At which pressure does CoNiRuSi6 (Imm2) have a lattice parameter b of 5.4931 Å? We accept a deviation of 0.0040 Å. The calculations use PBEsol in VASP. Only the settings 0, 3, 6 and 9 GPa can be used for the runs.

The search starts at 0 GPa, with a result of 5.5460 Å. The value so far is too high. Since pressure usually shortens the lattice parameters, we move to 6 GPa. It gives 5.5020 Å.

That was the right direction, but we are not there yet. Next we run at 9 GPa. It gives 5.4823 Å. Settings 6 GPa and 9 GPa sit next to each other. The target 5.4931 Å falls between their results. Neither is close enough. The nearer one is 6 GPa, with 5.5020 Å. Drawing a line between them, we reach the target at about 7.4 GPa.